Finding the strain along [100] under uniaxial stress at which ZnCdO2 (P-4m2) reaches a target uniaxial stress

The uniaxial stress of ZnCdO2 (P-4m2) should come to -1.0 GPa, within 0.1 GPa. Calculations in the chgnet package with CHGNet 0.3.0 show at which strain along [100] under uniaxial stress this happens. Runs are possible only at -1.5, -0.75, +0.75 and +1.5 %.

At +0.75 %, the first result is 0.6 GPa.

With the value too high, the search turns to -1.5 %, because more stretching needs more tensile stress. The run gives -1.0 GPa. With -1.0 GPa at -1.5 %, the search ends after two runs.